The question addressed here is which of 9 crystals that contain titanium reaches a transverse speed of sound of 3.63 km/s, with a tolerance of 0.10 km/s. It is answered by calculating the transverse speed of sound with PBE in VASP 6.6.1, candidate by candidate.

Previous calculations give the following values of the volume per atom for the candidates.

| candidate | volume per atom (Å³) |
|---|---|
| TiVC2 (P4/mmm) | 9.545 |
| TiO (Pm-3m) | 11.335 |
| Ti2N2O (I4/mmm) | 14.322 |
| TiAs (rock salt) | 17.480 |
| BaSrZrTiO6 (Pmmm) | 13.715 |
| Ba2TiTaO6 (Fm-3m) | 13.558 |
| MgTiB4 (Immm) | 9.023 |
| Ti2PdPtSi2 (Pmn2_1) | 14.951 |
| TiVMnCo (P4mm) | 12.515 |

For crystals that contain titanium, previous results show a tendency for the transverse speed of sound to be lower where the volume per atom is larger. This is used to guide the search.

1. For the first candidate, TiAs, the calculation yields 3.24 km/s.
2. Too low. The search turns to Ti2PdPtSi2, whose volume per atom of 14.951 Å³ is smaller, and finds 3.31 km/s.
3. This lies below the target. With its smaller volume per atom of 14.322 Å³, Ti2N2O is calculated next and gives 3.68 km/s.

This lies within the tolerance around the target of 3.63 km/s, so this crystal is the one sought. The search required three runs.